Calculations with r2SCAN, carried out in the unnamed plane-wave code, are used to find the biaxial strain in the (0001) plane at which AlGa2PN2 (P3m1) has an in-plane stress of −3.8 GPa, to within 0.5 GPa. At settings other than -1.5, -0.75, +0.75 and +1.5 %, no runs could be done.

A first run is made at +1.5 %. It gives 4.1 GPa.

The current result is too high, and more stretching needs more tensile stress. This fixes the side on which the next setting is chosen. At −0.75 % the calculation gives −2.3 GPa.

A linear estimate from the last two results places the target near −1.28 %. The run is made at −1.5 %, the closest available setting, and yields −4.7 GPa.

The target of −3.8 GPa falls between the results for −1.5 % and −0.75 %, two adjacent settings, and outside the tolerance of both. The result for −1.5 %, −4.7 GPa, is the closer. Connecting the two results by a straight line gives about −1.22 % as the point where the target is reached.